Dependence of the volume per atom of SrZr2PbO6 (Pmm2) on strain along [010] under uniaxial stress

The question is at which strain along [010] under uniaxial stress the volume per atom of SrZr2PbO6 (Pmm2) reaches 14.634 Å³, within 0.007 Å³. Calculations with MACE-MPA-0+D3(BJ) in MACE 0.3.16 answer it. Calculations are available only at -3.6, -2.4, -1.2 and 0 %, so the answer must be chosen from these settings.

At -1.2 %, the starting point, the result is 14.708 Å³.

It is known that stretching a crystal usually gives it more volume. The present value is too high, so the search moves to -3.6 % and obtains 14.630 Å³.

The target of 14.634 Å³ is thereby reached within the tolerance, after two runs in total.

Interpolating between the calculated settings, 14.634 Å³ itself corresponds to roughly -3.48 %.